The aim is to find, among 13 crystals that contain tantalum, a crystal whose density of states near the Fermi level is 0.421 states/eV per atom to within 0.030 states/eV per atom. The density of states near the Fermi level was computed with r2SCAN+SOC in the unnamed code, one candidate at a time.

From earlier calculations, the volume per atom of each candidate is known. We list these values here.

| candidate | structure | volume per atom (Å³) |
|---|---|---|
| TaSn2 | I4/mcm | 22.274 |
| TaRh3 | Cu3Au type | 14.421 |
| TaW5Mo2 | I4/mmm | 16.051 |
| ZrTaCN | R3m | 11.652 |
| TiTaC | P3m1 | 13.392 |
| TaMoC2 | R3m | 13.323 |
| TaInS2 | P-6m2 | 20.881 |
| TaMoCN | Pmm2 | 10.581 |
| BaNaTa2O6 | P4/mmm | 13.023 |
| TaNbP2 | P4/mmm | 16.137 |
| TaAlMoC | P6_3mc | 13.753 |
| TiTaC2 | Pmmn | 10.641 |
| Ta2V | I4/mmm | 16.469 |

The choice is guided by earlier results for crystals that contain tantalum: those with a larger volume per atom mostly also have a higher density of states near the Fermi level. For the first candidate, TaNbP2, the calculation yields a density of states near the Fermi level of 0.676 states/eV per atom. The value lies above the target. A crystal with a smaller volume per atom is therefore next: TaAlMoC, whose volume per atom is 13.753 Å³. It gives 0.395 states/eV per atom. This crystal is the one we were looking for, and the search ends here.